Which crystal, of 16 crystals of space group Pmn2_1, reaches a minimum direct gap of 4.367 eV, within 0.100 eV? Candidates are calculated singly with HSE06@PBE in GPAW 26.7.0. Atomic positions and cells were first relaxed with PBEsol. Candidates with their known mean atomic mass:

```
candidate	mean atomic mass (u)
AlInP2	51
AlCd2AgS4	61
MgZn3S4	44
HfSiO4	45
InBAsP	58
MgZnSe2	62
CdSe4S	77
MgHg2S3	87
Zn2TeSe	84
ZnAg2SnS4	66
Li3AsO4	20
GaInN2	53
HfSnO4	60
MgHf2CdO6	59
Ga2AsP	61
AlGaO3	29
```

Earlier results for crystals of space group Pmn2_1 suggest that a higher mean atomic mass usually comes with a smaller minimum direct gap. The search uses this.

1. For HfSnO4, the first candidate, the minimum direct gap comes out as 4.091 eV.
2. The result falls short of the target, so a crystal with a lower mean atomic mass follows. InBAsP, with 58 u, gives 0.823 eV.
3. InBAsP breaks the rule of thumb by moving away from the target. The mean atomic mass is not the only factor. The search continues from here. Since the value is too low, Li3AsO4 is tried next for its lower mean atomic mass of 20 u. It gives 6.286 eV.
4. A straight line through the last two results puts the target at a mean atomic mass of about 33 u. AlGaO3 comes nearest among those left, at 29 u, and gives 4.335 eV.

After four runs, AlGaO3 reaches the target with 4.335 eV.